## Searching crystals that contain silicon for a target mean nearest-neighbour distance

Looking among 12 crystals that contain silicon for a mean nearest-neighbour distance of 2.4183 Å within 0.0100 Å. Mean nearest-neighbour distance is calculated for one candidate at a time, with PET-MAD-S 1.6 in UPET. Candidates and their known mean atomic mass:

| candidate | mean atomic mass (u) |
|---|---|
| HfTi3Si4 (Pmc2_1) | 54 |
| Si7Ge (Pm) | 34 |
| TiV2MoSi8 (Pmm2) | 39 |
| La2Pd3IrSi4 (P4mm) | 90 |
| TiTaNbSi6 (P2) | 54 |
| HfSi4Ge4C (R3m) | 59 |
| ZrHf2TiCu4Si8 (I4mm) | 61 |
| SiGe5Sn2 (P3m1) | 79 |
| Si5Sn (P2_1/m) | 43 |
| Co3NiSi8 (I4/mmm) | 38 |
| Si3Sn (R3m) | 51 |
| NiSiGe (half-Heusler) | 53 |

Earlier results for crystals that contain silicon show that those with a higher mean atomic mass mostly have a larger mean nearest-neighbour distance. This guides the choice.

1. The first candidate, ZrHf2TiCu4Si8, gives 2.5078 Å.
2. The result is too high, so Si5Sn follows, its mean atomic mass lower at 43 u. Result 2.3859 Å.
3. The last two results, joined by a straight line, reach the target at a mean atomic mass of approximately 48 u. The next candidate is therefore Si3Sn (51 u), giving 2.4177 Å.

That meets the target. The search ends with this crystal after three runs.